At which share of As replaced by P does the volume per atom of ZnInAsTe (R3m) come to 27.02 Å³, within 0.08 Å³? We answer this with MACE-MPA-0+D3(BJ) calculations in MACE. Calculations can be run at 0, 33.3, 66.7 and 100 % and at no other settings.

Run 1 at 66.7 % gives 27.47 Å³. This is too high, and one run does not show which way to go, so a second run follows at 33.3 %. It gives 27.98 Å³. A straight line through the last two results meets the target at about 96 %, so we run at the nearest available setting, 100 %, and get 26.98 Å³. The result meets the target of 27.02 Å³ within tolerance, and the search is complete.

All runs described above, in the order made:

| share replaced (%) | volume per atom (Å³) |
|---|---|
| 66.7 | 27.47 |
| 33.3 | 27.98 |
| 100 | 26.98 |